At which pressure does the density of Sn2Se3S (P3m1) come to 6.09 g/cm³? The answer is found by calculations with PBE+D3(BJ) in VASP. A deviation of up to 0.04 g/cm³ is accepted. The available settings are limited to 0, 1.5, 3, 4.5 and 6 GPa.

The first run is at 0 GPa. It gives 5.65 g/cm³.

The current value is too low. It is known that pressure raises the density. The search therefore moves to 3 GPa, which gives 6.09 g/cm³.

The result matches the target of 6.09 g/cm³ within the tolerance. No further runs are needed.